**Finding a crystal with the wanted density of states near the Fermi level among crystals of space group Pmmm that contain nitrogen**

Among 9 crystals of space group Pmmm that contain nitrogen, we look for a density of states near the Fermi level of 0.34 states/eV per atom, within 0.01 states/eV per atom. One candidate at a time, r2SCAN calculations in the unnamed code give the density of states near the Fermi level. We start from the volume per atom of each candidate, which earlier calculations provide. These values appear in the table below.

| candidate | volume per atom (Å³) |
|---|---|
| Hf3NbN4 | 11.402 |
| ZrTi3N4 | 10.204 |
| Hf3VN4 | 11.178 |
| Ti3MoN4 | 9.615 |
| ZrHf3N4 | 11.709 |
| HfTi3N4 | 10.104 |
| ZrHfTi2N4 | 10.801 |
| Ti3NbN4 | 9.816 |
| Hf3TiN4 | 11.151 |

Earlier results for crystals of space group Pmmm that contain nitrogen show that those with a larger volume per atom mostly have a lower density of states near the Fermi level. We use this to guide the choice. We start with Hf3NbN4, which gives 0.31 states/eV per atom. Too low, so we pick Hf3TiN4, with a smaller volume per atom of 11.151 Å³, and get 0.34 states/eV per atom. That hits the target: Hf3TiN4 gives 0.34 states/eV per atom, and the search ends after two runs.